The question is at which strain along [100] under uniaxial stress the uniaxial stress of HfTi2N3 (Immm) reaches -9.3 GPa, within 0.9 GPa. I answered it with PET-OMat-S calculations in UPET. For this I'm restricted to runs at -2.4, -1.2, +1.2 and +2.4 %.

I started at -1.2 % and got -4.4 GPa.

The result so far is too high, and more stretching needs more tensile stress. That points to -2.4 %, and the run there gave -9.2 GPa. That is within the tolerance, so I stopped there.